### Screening crystals of space group Pm-3m that contain carbon by density

Among 9 crystals of space group Pm-3m that contain carbon, we look for one with a density of 6.11 g/cm³ ± 0.20 g/cm³. Candidates are calculated one by one with LDA in CP2K.

Each candidate's mean atomic mass, known in advance, is given below.

| candidate | mean atomic mass (u) |
|---|---|
| Sc3ZnC | 42.5 |
| Zr3VC4 | 46.6 |
| Ti3InC | 54.1 |
| Ti4C3N | 30.2 |
| ZnCo3C | 50.8 |
| Ti3CdC | 53.6 |
| CdNi3C | 60.1 |
| Sc4CN3 | 29.2 |
| Zr4CN3 | 52.4 |

In earlier results for crystals of space group Pm-3m that contain carbon, mean atomic masses and densities mostly rise together. A higher mean atomic mass thus suggests a higher density.

The first candidate is Sc3ZnC. Its density comes out as 4.11 g/cm³.

To raise the result, the next crystal has a higher mean atomic mass: Ti3InC, 54.1 u, giving 6.23 g/cm³.

With this result the target 6.11 g/cm³ is met, and this crystal is the answer.